# Finding the biaxial strain in the (001) plane at which Sc2ZrAs2Se2 (Pmmm) reaches a target in-plane stress

At which biaxial strain in the (001) plane does the in-plane stress of Sc2ZrAs2Se2 (Pmmm) reach 1.94 GPa, within 0.50 GPa? This section answers the question with PET-OMAD-S calculations in UPET 0.3.1. Calculations are available only at -2, -1, +1 and +2 %.

The initial run is made at -1 % and gives -2.43 GPa. It is known that more stretching needs more tensile stress. Given a result that is too low, the search continued with +2 %, which gave 4.08 GPa. From a linear estimate through the last two points, the target lies at about +1.0 %. The next run therefore uses +1 % and gives 2.13 GPa. With this result inside the tolerance, the search is complete.